**Determination of the biaxial strain in the (10-10) plane that gives TaWC2 (R-3m) a specified mean nearest-neighbour distance**

To establish the biaxial strain in the (10-10) plane that gives TaWC2 (R-3m) a mean nearest-neighbour distance of 2.1704 Å, within 0.0020 Å, a series of PET-MAD-S 1.6 calculations is run in UPET 0.3.1. Calculations are available only at -4.5, -3, -1.5 and 0 %.

At 0 %, the starting point, the calculation gives 2.2009 Å. So far the result is too high. It is known that stretching a crystal usually moves its atoms apart. The search therefore moves to -3 %, and the result there is 2.1703 Å.

This lies within the tolerance, and no further runs are required. By interpolation between the runs, the exact target of 2.1704 Å would correspond to about -2.99 %.